The target was a density of 7.955 g/cm³, within 0.030 g/cm³, for CuSn3 (C2/m), to be reached by choosing the pressure. The calculations were done with PBEsol in GPAW. No runs were possible at settings other than 0, 2, 4 and 6 GPa.

The search began at 0 GPa, which gave 7.710 g/cm³. At this point the result was too low. It is known that pressure raises the density, so the search moved to 4 GPa. This gave 8.139 g/cm³. A straight line through the last two runs reached the target at about 2.3 GPa. The nearest available setting was 2 GPa, which gave 7.935 g/cm³. Since this lay within the tolerance, the search was complete.